We want to find the share of Al replaced by Ga at which Al2O3 (C2/m) has a volume per atom of 9.618 Å³, give or take 0.060 Å³. To get there, we run MACE-MPA-0 in MACE 0.3.16. The runs are limited to 0, 25, 50, 75 and 100 %, with nothing in between.

We start at 25 % and get 9.912 Å³. The value is above the target, but one run doesn't tell us which way to move. At 75 % we get 10.538 Å³. From a straight line through the last two runs, the target should be around 2 %. We run at 0 %, the nearest available setting, and get 9.657 Å³. This is close enough to 9.618 Å³, within the tolerance, so the search is done after three runs.